We want the pressure at which CsNaPb2Br6 (P4/mmm) has a lattice parameter c of 11.365 Å, give or take 0.010 Å. To find it we run PBEsol+D3(BJ) calculations with VASP 6.6.1. We're limited here, because the only settings available for a run are 0, 1, 2 and 3 GPa.

First we try 0 GPa. That gives 11.581 Å. The value so far is too high, and since pressure usually shortens the lattice parameters, the next setting to try is 2 GPa, which gives 11.364 Å.

That result is within the tolerance, and the search ends. Between the runs, an interpolation puts the exact value of 11.365 Å at about 1.99 GPa.